## Progress report: searching crystals that contain zinc for a chosen Drude plasma energy

Which of the 8 crystals that contain zinc reaches a Drude plasma energy of 7.54 eV, within 0.20 eV? We answer this by calculating candidates one at a time with r2SCAN in the unnamed code.

Previous calculations supply the volume per atom of each candidate. They are summarised in the following table.

```
candidate         volume per atom (Å³)
LaZn (CsCl type)                  26.4
Y3Zn2Au (P4/mmm)                  22.7
Sr3ZnO (Pm-3m)                    27.5
NaZnGe (P4/nmm)                   20.1
Y3Zn2Cu (P4/mmm)                  22.0
CaZn3Ga (I4mm)                    18.7
Na2Zn (I4/mcm)                    26.1
Zn2CuPd (P4/mmm)                  13.2
```

Earlier results for crystals that contain zinc show that those with a larger volume per atom mostly have a lower Drude plasma energy. We use this to guide the choice of candidates.

The search begins with Sr3ZnO, with a Drude plasma energy of 3.11 eV.

Since the value is too low, we picked Zn2CuPd, which has a smaller volume per atom of 13.2 Å³. The result is 8.15 eV.

The target lies lower, so we went to a crystal with a larger volume per atom: CaZn3Ga, at 18.7 Å³, which gives 6.75 eV.

The search has ended without a match. Taken together, the results so far and the rule that guided the search place the wanted crystal at volume per atom between 13.2 Å³ and 18.7 Å³, but none of the untried candidates falls in that range. The nearest result came from Zn2CuPd, at 8.15 eV.